Calculations with PBE in VASP 6.6.1 were run one candidate at a time to find which of 15 crystals of space group R-3m that contain oxygen gives a density of 5.1 g/cm³ within 0.3 g/cm³.

The table below gives the known mean atomic mass for every candidate.

```
candidate,mean atomic mass (u)
LiTaO2,55
Te3O7,49
Ge2Te3O,91
Na2ZrO2,34
Hf3NbO,129
Mg5O,23
SnO2,50
HfSi3O2,49
MnO2,29
Mg3O2,21
SrZr2O3,53
Cd5O2,85
CaBe2O3,18
SrTi2O4,35
Al3O4,21
```

Previous results for crystals of space group R-3m that contain oxygen had shown that a higher mean atomic mass was mostly accompanied by a higher density, and the next pick was based on this.

The first candidate was Mg3O2, with a density of 2.9 g/cm³.

With the result too low, the search moved to a higher mean atomic mass: SnO2 (50 u), which gave 5.8 g/cm³.

To bring the value down, a lower mean atomic mass was needed. SrTi2O4, at 35 u, was calculated and returned 4.8 g/cm³.

This crystal fulfilled the target, 5.1 g/cm³, and the search ended after three runs.